At what biaxial strain in the (11-20) plane does the mean nearest-neighbour distance of Al2AsP (P3m1) reach 2.4065 Å within 0.0030 Å? Runs with PBEsol in VASP settle this. Calculations are available only at -2.4, -1.2, 0, +1.2 and +2.4 %, so the answer must be chosen from these settings.

At 0 %, the starting point, the result is 2.3950 Å. It is known that stretching a crystal usually moves its atoms apart. The present value is too low, so the search moves to +2.4 % and obtains 2.4200 Å. The last two points, joined by a straight line, meet the target at roughly +1.1 %. The closest available setting is +1.2 %, with a result of 2.4083 Å. This meets the target of 2.4065 Å within the tolerance, and no further runs are needed.